**Search over strain along [0001] under uniaxial stress for a target volume per atom of SnC (P6_3mc)**

To find out which strain along [0001] under uniaxial stress brought the volume per atom of SnC (P6_3mc) to 16.02 Å³ (within 0.01 Å³), I did a series of calculations in GPAW 26.7.0 with PBEsol. The set of settings open to calculation was 0, +0.5, +1 and +1.5 %, and nothing else.

I started at 0 %, which gave 15.86 Å³. With the result too low, I used the fact that stretching a crystal usually gives it more volume to pick the side of the next step. +0.5 % gave 15.91 Å³. A linear estimate from the previous two points gave about +1.60 %. I ran the nearest available setting, +1.5 %, which gave 16.02 Å³. That matched the target of 16.02 Å³ within the tolerance, so I stopped.